The task is to find the thickness of a film with (010) faces at which NbWMo (Fmm2) has a density of states near the Fermi level of 1.047 states/eV per atom, within 0.003 states/eV per atom, using PBEsol in CP2K. The structures were relaxed beforehand with r2SCAN. The choice is limited to 4.5, 6.8, 9 and 11.3 Å, since runs are possible only there.

A first run at 4.5 Å yields 1.057 states/eV per atom. At the first setting, which lies at one end of those available, the value is too high. It follows that the next candidate is 9 Å. This run gives 0.757 states/eV per atom. Since the results at 4.5 Å and 9 Å bracket the target, 6.8 Å is tried next and gives 1.049 states/eV per atom. This meets the target of 1.047 states/eV per atom within the tolerance after three runs.

The table below lists all runs in the order in which they were made.

| thickness (Å) | DOS within 0.2 eV of the Fermi level (states/eV per atom) |
|---|---|
| 4.5 | 1.057 |
| 9 | 0.757 |
| 6.8 | 1.049 |